At what pressure would the lattice parameter a of Cu2Ag3AuSn2 (Amm2) reach 4.70 Å, within 0.01 Å? Calculations with MACE-MPA-0 in MACE were used to find out. Only a fixed set of settings was available for the simulations: 0, 5, 10, 15 and 20 GPa.

At 10 GPa, the starting point, the result was 4.61 Å. The value so far was too low. Since pressure usually shortens the lattice parameters, the next run used 5 GPa, which gave 4.65 Å.

Fitting a straight line to the last two runs gave an estimate of about −1.2 GPa. The closest available setting was 0 GPa, and it yielded 4.70 Å. That settled it. The result lay within the tolerance, and three runs had been enough.